Target: an in-plane stress of −4.3 GPa for LaPd2 (P6/mmm), within 0.4 GPa. Variable: biaxial strain in the (0001) plane. Method: PBEsol in VASP 6.6.1. The calculations can be done at -2, -1, +1 and +2 % and at no other setting.

A first calculation at +1 % yields 1.8 GPa.

Because more stretching needs more tensile stress and the current value is too high, the next setting to try is −2 %. This yields −4.1 GPa.

The result is close enough to the target −4.3 GPa. No further run is needed.